# Matching a target volume per atom within crystals of space group I-42d

Which of 11 crystals of space group I-42d has a volume per atom of 27.2 Å³ within 0.4 Å³? The volume per atom is calculated with PBEsol in the unnamed code, one candidate at a time. The table gives the known mean atomic mass of each candidate.

| candidate | mean atomic mass (u) |
|---|---|
| CuSiP2 | 38 |
| ZnSiP2 | 39 |
| Sn3Bi | 141 |
| Sn3Sb | 119 |
| ZnSnP2 | 62 |
| Sn3Pb | 141 |
| SiSn3 | 96 |
| ZnSiSb2 | 84 |
| ZnSnAs2 | 83 |
| ZnSnN2 | 53 |
| SnPb3 | 185 |

The choice uses the trend found earlier for crystals of space group I-42d: a higher mean atomic mass mostly comes with a larger volume per atom. The search begins with SnPb3, with a volume per atom of 30.2 Å³. The value exceeds the target, so Sn3Pb, with a lower mean atomic mass of 141 u, comes next and gives 28.1 Å³. From the last two results, a straight line suggests a mean atomic mass of about 122 u. Sn3Sb, with 119 u, is nearest among the rest and gives 27.3 Å³. This result is within tolerance of the target, so this is the crystal sought.